### Biaxial strain in the (0001) plane as a control on the density of AlGaIn2O6 (R3)

The task was to find the biaxial strain in the (0001) plane that brought the density of AlGaIn2O6 (R3) to 6.24 g/cm³, within 0.01 g/cm³. Calculations were done with PBE in Quantum ESPRESSO 7.5. Only the settings 0, +0.8, +1.6 and +2.4 % were accessible to the calculations.

The search began at 0 %, with a result of 6.38 g/cm³. The result so far was too high. It is known that stretching a crystal usually lowers its density, so +0.8 % was chosen next and gave 6.31 g/cm³. Following a straight line through the previous two runs to about +1.60 %, we ran at the nearest setting, +1.6 %, and obtained 6.25 g/cm³. It was within the tolerance, so the search stopped there.